The task is to determine the strain along [0001] under uniaxial stress that brings the density of states near the Fermi level of MnCo (WC type) to 1.274 states/eV per atom, allowing a deviation of 0.007 states/eV per atom. Each run is an LDA (VWN) calculation in FLEUR. All structures had been relaxed with r2SCAN before these calculations were made. Consider only -3, -1.5, 0, +1.5 and +3 %, since runs at any other setting are not possible here.

At +3 %, the calculation yields 1.379 states/eV per atom. At the outermost setting the value is too high. The remaining candidates all lie on one side, and the next is 0 %. This run gives 1.302 states/eV per atom. A straight line through the last two runs reaches the target at about -1.1 %. The nearest available setting is -1.5 %, which gives 1.270 states/eV per atom. The tolerance is satisfied, and the search is complete.

All runs are tabulated below in the order performed.

| strain (%) | DOS within 0.2 eV of the Fermi level (states/eV per atom) |
|---|---|
| 3 | 1.379 |
| 0 | 1.302 |
| -1.5 | 1.270 |